The aim here is to find the pressure at which BaZr3O6 (R32) has a lattice parameter c of 13.50 Å, within 0.04 Å, using PET-MAD-S 1.6+D3(BJ) calculations in UPET 0.3.1. Only the settings 0, 5, 10 and 15 GPa are available for runs in this workflow.

The first run, at 0 GPa, gives 13.76 Å. At this point the result is too high. It is known that pressure usually shortens the lattice parameters, so the search moves to 10 GPa, obtaining 13.26 Å.

The last two runs, joined by a straight line, point to about 5.2 GPa. Running at the nearest available setting, 5 GPa, gives 13.50 Å. As this falls within the tolerance, the search is complete after three runs.

The following table records each of the runs in turn, from first to last.

```
pressure (GPa),c (Å)
0,13.76
10,13.26
5,13.50
```